# Finding the biaxial strain in the (001) plane that gives K3SbS4 (Cmc2_1) a target mean nearest-neighbour distance

Runs with PBE in VASP 6.6.1 are used to find the biaxial strain in the (001) plane at which the mean nearest-neighbour distance of K3SbS4 (Cmc2_1) equals 2.703 Å within 0.001 Å. Calculations are available only at the following settings: -1, 0, +1 and +2 %.

The first run, at 0 %, gives 2.690 Å. The value so far is too low. Since stretching a crystal usually moves its atoms apart, the next run moves to +1 %, which gives 2.697 Å. From the last two runs, a linear estimate gives about +1.9 %. The closest available setting, +2 %, yields 2.703 Å. The result is close enough to the target of 2.703 Å, and the search stops here.